### Crystals of three elements selected by mean nearest-neighbour distance

Calculations with PBE in the unnamed plane-wave code, carried out for one candidate at a time, are used to find which of 12 crystals of three elements has a mean nearest-neighbour distance of 2.7287 Å within 0.0300 Å. The candidates and their previously known mean atomic mass are as follows.

| candidate | mean atomic mass (u) |
|---|---|
| Na3BiO4 (I-42m) | 42.74 |
| SrCu4As2 (R-3m) | 70.24 |
| Co4SiGe (P-6m2) | 56.07 |
| Al4P3N (R3m) | 26.86 |
| LuSc3S4 (Pm-3m) | 54.76 |
| BaTiO3 (R3m) | 46.64 |
| CsCu2Br3 (Cmcm) | 83.29 |
| YScN2 (C2) | 40.47 |
| ZrSiO4 (I4_1/amd) | 30.55 |
| Zr3TiO8 (Pmm2) | 37.46 |
| SrEuSe2 (P4/mmm) | 99.38 |
| AlIn5N6 (Pmm2) | 57.09 |

Among crystals of three elements, a higher mean atomic mass has in earlier results mostly gone together with a larger mean nearest-neighbour distance, and the selection follows this relation.

1. Calculated first, YScN2 has a mean nearest-neighbour distance of 2.2945 Å.
2. A result below the target calls for a crystal with a higher mean atomic mass. The next candidate, SrCu4As2 (70.24 u), gives 2.5618 Å.
3. By a linear estimate, the target corresponds to a mean atomic mass of about 88.83 u. CsCu2Br3, whose mean atomic mass of 83.29 u is nearest among the remaining candidates, yields 2.6802 Å.
4. This is too low, so a crystal with a higher mean atomic mass is taken next: SrEuSe2, whose mean atomic mass is 99.38 u. It gives 3.1050 Å.

The search ended without a match. The results so far and the rule that guided the search place the wanted crystal at a mean atomic mass between 83.29 u and 99.38 u, but none of the untried candidates lies in that range. The closest result was that of CsCu2Br3, at 2.6802 Å.